The task is to pick from 12 crystals that contain zirconium the one whose formation energy is −1.06 eV/atom, to within 0.10 eV/atom. Each candidate in turn is calculated with PBEsol, using VASP 6.6.1.

Each candidate's volume per atom, taken from earlier calculations:

```
candidate	volume per atom (Å³)
ZrNb3 (Cmmm)	18.5
ZrHf2SiO8 (Amm2)	10.6
ZrNbCN (P4/nmm)	11.5
LaZrNO2 (Pmma)	14.2
ZrGeSn2O8 (I-4)	10.9
Zr3Hf3O2 (P1)	17.0
Ba2Zr2Ni3O8 (I4/mmm)	13.6
Zr2HfRuN2 (Amm2)	14.3
Zr2SeS (Imm2)	18.4
ZrGeSn2O8 (Pm)	11.7
ZrHfSi2 (Pmmn)	17.4
ZrHfV2W2 (Pmma)	16.9
```

Earlier results for crystals that contain zirconium link the two properties: a larger volume per atom usually means a higher formation energy. We use this to choose.

The first calculation, for ZrHf2SiO8, gives a formation energy of −3.22 eV/atom. This lies below the target. We move to a larger volume per atom and pick ZrHfV2W2 (16.9 Å³). It gives −0.10 eV/atom. Assuming a straight line through the last two results, the target lies at a volume per atom of about 15.0 Å³. We pick Zr2HfRuN2, whose volume per atom of 14.3 Å³ is closest, and get −1.04 eV/atom. The target was −1.06 eV/atom, and this crystal meets it. We stop after three runs.